We searched for the biaxial strain in the (001) plane that brought the in-plane stress of TiN (rock salt) to 11.352 GPa, within 2.000 GPa, using LDA calculations performed with CP2K. The grid of settings comprised -3, -1.5, +1.5 and +3 % only.

Starting at -1.5 %, we obtained -12.944 GPa. Because more stretching needs more tensile stress, and the result up to that point was too low, +1.5 % was chosen next. It gave 10.645 GPa. This agreed with the target of 11.352 GPa within the tolerance, and no more runs were needed after two runs.